Adjusting strain along [0001] under uniaxial stress to reach a target volume per atom in Sc2InN3 (P-3m1)

Calculations at the r2SCAN level in VASP are used here to find at which strain along [0001] under uniaxial stress the volume per atom of Sc2InN3 (P-3m1) equals 11.73 Å³, within 0.01 Å³. Runs are possible only at the following settings: -2, -1, 0, +1 and +2 %.

The search begins at 0 %, which gives 11.87 Å³. So far the result is too high. It is known that stretching a crystal usually gives it more volume. Following this, the search moves to -1 % and obtains 11.80 Å³. A straight line through the last two runs reaches the target at about -2.0 %. The nearest available setting is -2 %, which gives 11.73 Å³. With 11.73 Å³ at -2 %, the target of 11.73 Å³ is met after three runs.